Which of 14 crystals of three elements has a bulk modulus of 83.5 GPa, within 8.0 GPa? The bulk modulus is calculated with PET-OMAD-S in UPET 0.3.1, one candidate at a time. Earlier calculations give the mean nearest-neighbour distance for each candidate, as listed below.

```
candidate,mean nearest-neighbour distance (Å)
Na3Li3Sb2 (P-6m2),2.92
Sc7AlN8 (Cmmm),2.18
Re3MoO12 (P4/mmm),1.87
Ta2SiGe (Immm),2.58
Si5Ge6Sn (P-4m2),2.42
Ta2NbRu3 (P4/mmm),2.68
Y2BiAs (P4/mmm),3.00
Ga3As2N (P3m1),2.20
PtRhPb4 (I422),2.92
MoTe3O12 (R-3),1.95
ZrHfSi4 (F222),2.65
RbKBr2 (P4/mmm),3.36
Lu3InN4 (I4/mmm),2.31
CaMgTe2 (P3m1),2.85
```

For crystals of three elements, earlier results show that the bulk modulus is mostly lower where the mean nearest-neighbour distance is larger. This helps in choosing which candidate to try. For a start, MoTe3O12 is taken. Its bulk modulus is 102.8 GPa. The result is above the target. A crystal with a larger mean nearest-neighbour distance is next, Ga3As2N at 2.20 Å, and it gives 81.8 GPa. That matches the target of 83.5 GPa, so this is the crystal sought. The search stops here.